Lattice parameter c of Si3Ge5Sn2 (C2) as a function of share of Si replaced by Pb

The aim is to find the share of Si replaced by Pb at which the lattice parameter c of Si3Ge5Sn2 (C2) reaches 9.609 Å, within 0.040 Å. This is determined from PBEsol calculations in the unnamed plane-wave code. The available settings are limited to 0, 33.3, 66.7 and 100 %.

The first run, at 100 %, gives 9.868 Å. The first run used the setting at one end of the range. Its value was too high. Only settings on one side are left, so 33.3 % is next. It gives 9.363 Å. A straight line through the last two runs reaches the target at about 66 %. The nearest available setting is 66.7 %, which gives 9.606 Å. With 9.606 Å at 66.7 %, the target is reached. In total, three runs were needed.

Runs described in this section are collected below in the order they were carried out.

| share replaced (%) | c (Å) |
|---|---|
| 100 | 9.868 |
| 33.3 | 9.363 |
| 66.7 | 9.606 |